### Search over strain along [0001] under uniaxial stress for a chosen minimum direct gap of InAlN2 (P3m1)

We want the strain along [0001] under uniaxial stress at which InAlN2 (P3m1) has a minimum direct gap of 1.15 eV, to within 0.01 eV. To find it we run WC in Quantum ESPRESSO at several settings. Calculations can be done at -4.5, -3, -1.5 and 0 %, and at no other setting.

Our first setting is 0 %. It gives 0.87 eV.

Because the first run already used an extreme setting and its value was too low, the search can only move in one direction. We tried -1.5 % next, which gives 0.98 eV.

A linear estimate from the last two runs points to about -3.8 %. We run at the closest available setting, -4.5 %, and get 1.16 eV.

That meets the target of 1.15 eV within the tolerance, so no further runs are needed.